The question is at which share of Te replaced by Se the formation energy of CdCu2SiTe4 (Aem2) reaches −0.280 eV/atom, within 0.010 eV/atom. Calculations with r2SCAN in GPAW 26.7.0 answer it. Runs are possible only at the following settings: 0, 12.5, 62.5, 87.5 and 100 %.

At 12.5 %, the first run gives −0.181 eV/atom. The result lies above the target. The direction of change is not yet known. A second run follows at 62.5 %. It gives −0.278 eV/atom. The tolerance is met. The search concludes with two runs in total.